**The mean nearest-neighbour distance across crystals of space group R-3m that contain carbon and the search for a target value**

The target is a mean nearest-neighbour distance of 2.215 Å, within 0.030 Å, among 10 crystals of space group R-3m that contain carbon. We evaluate the candidates singly with HSE06 in the unnamed plane-wave code.

We start from the mean atomic mass, which the table gives for each candidate.

| candidate | mean atomic mass (u) |
|---|---|
| ZrTiC2 | 40.8 |
| TaVC2 | 64.0 |
| ZnCN2 | 26.4 |
| CdCN2 | 38.1 |
| CdHgC2N4 | 49.1 |
| Ca3MgC4N8 | 19.0 |
| Ga4C3 | 45.0 |
| TiVC2 | 30.7 |
| In4C3 | 70.8 |
| Zr4C3O | 52.1 |

The search draws on earlier results for crystals of space group R-3m that contain carbon, in which the mean nearest-neighbour distance is mostly larger where the mean atomic mass is higher.

The search starts with ZnCN2 and yields 1.463 Å.

Too low. The next candidate, TaVC2, has a higher mean atomic mass (64.0 u) and yields 2.129 Å.

A linear estimate from the last two results suggests a mean atomic mass of about 68.9 u. Among those left, In4C3 is closest with 70.8 u. Its result is 2.225 Å.

This crystal is the one the search looks for, so it ends here.